Among 13 crystals that contain antimony, one with a Young's modulus of 92 GPa is sought. The tolerance is 2 GPa. Candidates are calculated one after the other with MACE-MPA-0 in MACE.

Earlier calculations give the volume per atom of each candidate. The table lists them.

```
candidate        structure  volume per atom (Å³)
GaIn2Sb3             P-3m1                 27.02
AlBSbP          I2_12_12_1                 19.44
AlGa2In2Sb3As2          Cm                 29.65
CeAuBiSb              Pmm2                 26.14
PbBiSbO6              P312                 16.09
Ga4Sb3P              P-43m                 27.27
ZnSnSb2              I-42d                 32.19
Mg6Sb3As              R-3m                 28.35
AlGa4In3Sb8           P3m1                 32.07
AlGaIn2SbAs3           R3m                 28.25
In6SbAs4P               R3                 30.04
LaInRh2Sb             I4mm                 22.61
AlGa7Sb2P6              Pm                 23.03
```

The candidates are crystals that contain antimony. For such crystals that contain antimony, earlier results link a larger volume per atom with a lower Young's modulus in most cases. The choice relies on this link. AlGa4In3Sb8 is calculated first. Its Young's modulus is 58 GPa. That is too low. The next candidate has a smaller volume per atom. It is AlGa7Sb2P6, with a volume per atom of 23.03 Å³. It gives 93 GPa. This is the crystal sought. The search is complete.